## Finding a crystal with a target maximum zone-centre phonon frequency without LO shift among crystals that contain selenium

Among 9 crystals that contain selenium, we look for a maximum zone-centre phonon frequency without LO shift of 193.5 cm⁻¹ within 7.0 cm⁻¹, calculating one candidate after another with PBEsol in VASP 6.6.1. Known values of the mean nearest-neighbour distance, from earlier calculations, are as follows:

| candidate | mean nearest-neighbour distance (Å) |
|---|---|
| Zn2BeSeS2 (Imm2) | 2.193 |
| Cd3HgSe2S2 (P3m1) | 2.571 |
| Hg5Te2Se2S (R3m) | 2.672 |
| HfPt2TeSe5 (Cm) | 2.543 |
| Na2ZnSe2 (Ibam) | 2.640 |
| SnPbSeS (P3m1) | 2.859 |
| Co2SeS (P-6m2) | 2.335 |
| Ga4SeS3 (Pm) | 2.338 |
| Sn3Te2Se (P-3m1) | 3.065 |

Earlier results for crystals that contain selenium show that those with a larger mean nearest-neighbour distance mostly have a lower maximum zone-centre phonon frequency without LO shift. This guides the choice of candidates. The first candidate is Zn2BeSeS2, and its maximum zone-centre phonon frequency without LO shift comes out as 543.7 cm⁻¹. This is too high, so the next candidate has a larger mean nearest-neighbour distance: Sn3Te2Se, with 3.065 Å. It gives 141.9 cm⁻¹. The straight line through the last two results reaches the target at a mean nearest-neighbour distance of about 2.953 Å. Next is SnPbSeS, whose mean nearest-neighbour distance of 2.859 Å is nearest, and the result is 196.5 cm⁻¹. With this, the crystal that was looked for is found.